**Which share of Te replaced by Se gives ZnCdTe2 (P-4m2) the wanted lattice parameter a?**

The aim is a lattice parameter a of 4.141 Å for ZnCdTe2 (P-4m2), within 0.010 Å, by changing the share of Te replaced by Se. Each setting was calculated with Stillinger-Weber, using LAMMPS 22 Jul 2025. Since the calculations can only be done at 0, 25, 50, 75 and 100 %, the question really comes down to which of these settings gets closest.

Starting at 25 %, the value is 4.371 Å.

Too high so far. To see which way the value moves, a second run was made at 50 %, with the result 4.275 Å.

Drawing a straight line through the last two results puts the target at roughly 85 %. The closest setting I could use is 75 %, and it gives 4.224 Å.

The direction was right and the step too small, so the next run goes further, to 100 %, with the result 4.148 Å.

This is close enough to the target of 4.141 Å, and the search ends after four runs.